## Screening crystals of two elements for a given density

Which of the 13 crystals of two elements has a density within 0.3 g/cm³ of 4.4 g/cm³? I calculated the candidates in turn with PBE, using the unnamed plane-wave code. Each candidate's mean atomic mass, which was available beforehand, is given below.

```
candidate            mean atomic mass (u)
Y3Ir (Cu3Au type)                     115
AgPb2 (I4/mmm)                        174
SnSe2 (Fmmm)                           92
VCd (WC type)                          82
Si5P3 (Pm-3m)                          29
TeO2 (fluorite)                        53
ZnGe2 (cubic Laves)                    70
BaTe (zinc blende)                    132
CdSe (C2)                              96
SiO2 (P-42_1m)                         20
Ta5Si (F-43m)                         155
CsH6 (P6/mmm)                          20
Zr2F3 (R-3m)                           48
```

As a guide, earlier results for crystals of two elements suggest that a higher mean atomic mass usually goes with a higher density, and candidates are chosen on that basis.

The calculation for ZnGe2, the first candidate, gives 5.8 g/cm³. The value is too high. Moving to a lower mean atomic mass, the next candidate was Zr2F3, with 48 u, and it gave 4.6 g/cm³. That matches the target of 4.4 g/cm³, so this crystal is the one looked for.